## Screening crystals of space group Cmmm that contain nitrogen for a set value of density

Goal: find which of 13 crystals of space group Cmmm that contain nitrogen has a density of 12.914 g/cm³, within 0.300 g/cm³. Candidates are calculated one at a time with PET-OMat-S in UPET.

Known mean atomic masses of the candidates:

| candidate | mean atomic mass (u) |
|---|---|
| YSc3InN5 | 40.9 |
| Sc2GaInN4 | 41.3 |
| Zr2AlInN4 | 47.5 |
| YScAlN3 | 33.8 |
| ZrHfN | 94.6 |
| YScGaN3 | 40.9 |
| YAl3N4 | 28.2 |
| YScInN3 | 48.5 |
| Nb8N5 | 62.6 |
| Hf3CN2 | 95.9 |
| ScZr2InN4 | 49.8 |
| ScGaIn2N4 | 50.0 |
| YAl2InN4 | 39.2 |

For crystals of space group Cmmm that contain nitrogen, earlier results link a higher mean atomic mass mostly to a higher density. The next candidate is chosen accordingly.

Starting with YScInN3, we obtain a density of 6.094 g/cm³.

Below target. The next candidate, Hf3CN2, has a higher mean atomic mass of 95.9 u and gives 13.319 g/cm³.

A straight line through the last two results meets the target at a mean atomic mass of about 93.2 u, so we calculate ZrHfN, the nearest remaining at 94.6 u, and get 9.915 g/cm³.

The search has ended without a match. The results so far and the search rule put the wanted mean atomic mass between 94.6 u and 95.9 u, but no untried candidate falls in that range. The closest result came from Hf3CN2, with 13.319 g/cm³.